Which crystal should we pick? The candidates are 15 crystals of space group R32. The goal is an effective hole mass of 1.6 mₑ, within 0.1 mₑ. We compute the effective hole mass of each candidate separately, with PBE in SIESTA 5.4.2. Earlier calculations give the minimum direct gap of each candidate. They are listed below.

| candidate | minimum direct gap (eV) |
|---|---|
| LaSc2BO6 | 3.536 |
| LaSc2BiO6 | 1.812 |
| ZrAl2PbO6 | 2.828 |
| LuYAl2O6 | 5.279 |
| InPO3 | 1.136 |
| LaScAl2O6 | 3.741 |
| BaHfAl2O6 | 3.189 |
| HfCdO3 | 2.472 |
| KLiTa2O6 | 2.393 |
| YScAl2O6 | 4.009 |
| ScBiO3 | 2.313 |
| MgHfAl2O6 | 3.760 |
| CaHfAl2O6 | 3.849 |
| HfAl2PbO6 | 3.104 |
| Ta2CuAgO6 | 0.830 |

For crystals of space group R32, past results show a trend. When the minimum direct gap is larger, the effective hole mass is mostly smaller. We let this guide the search. First up: CaHfAl2O6. We get an effective hole mass of 0.9 mₑ. Since the value is too low, a crystal with a smaller minimum direct gap is chosen next. This is ZrAl2PbO6, with 2.828 eV, and it gives 1.4 mₑ. From a straight line through the last two results, we expect the target near a minimum direct gap of 2.420 eV. Among those left, KLiTa2O6 is nearest, with 2.393 eV. There we get 2.2 mₑ. A linear estimate gives a minimum direct gap of about 2.719 eV. We choose HfCdO3, whose minimum direct gap of 2.472 eV is the closest remaining. The calculation gives 1.6 mₑ. That is our crystal. In total we made four runs.